The question here is which of 12 crystals that contain titanium has a longitudinal speed of sound of 5.89 km/s, to within 0.10 km/s. I calculated the longitudinal speed of sound of the candidates one after another with PBEsol, using Quantum ESPRESSO. The volume per atom of every candidate is known from earlier calculations and is given in the following table.

| candidate | volume per atom (Å³) |
|---|---|
| Ba2TiPbO6 (Fm-3m) | 13.99 |
| TiMoN2 (P-6m2) | 9.65 |
| TiWC2 (P4/mmm) | 10.00 |
| TiZnO3 (R-3) | 10.23 |
| TiTaCN (P4/mmm) | 10.17 |
| Hf2TiC3 (Immm) | 11.52 |
| TiGa (P4/mmm) | 15.10 |
| Ti2TaB6 (R-3m) | 8.60 |
| ZrTi3H8 (I4/mmm) | 7.47 |
| Ti3InC (Pm-3m) | 14.80 |
| ScTiRu2 (P4/mmm) | 14.90 |
| Ba2HfTiO6 (P4mm) | 13.59 |

I chose candidates using a trend seen in earlier results for crystals that contain titanium: those with a larger volume per atom mostly have a lower longitudinal speed of sound.

The first candidate was Ba2HfTiO6, for which I obtained a longitudinal speed of sound of 6.28 km/s. This is too high, so I turned to a crystal with a larger volume per atom: ScTiRu2, whose volume per atom is 14.90 Å³. It gave 6.19 km/s. That is too high. Moving to a larger volume per atom, I calculated TiGa, whose volume per atom is 15.10 Å³, and found 5.96 km/s. This matches the target of 5.89 km/s within the tolerance, so the search ended here after three runs.